**Share of Si replaced by Ga as a control on the density of states near the Fermi level of HfSi2 (Cmcm)**

The task was to find the share of Si replaced by Ga that brought the density of states near the Fermi level of HfSi2 (Cmcm) to 0.254 states/eV per atom, within 0.004 states/eV per atom. Calculations were done with r2SCAN in the unnamed code. Runs were possible only at 0, 2.78, 5 and 12.5 %.

We started at 2.78 %, which gave 0.210 states/eV per atom. As the value was too low and the direction unclear, we made a second run at 0 %. The result was 0.253 states/eV per atom. That result lay close enough to the target of 0.254 states/eV per atom, so no further runs were made.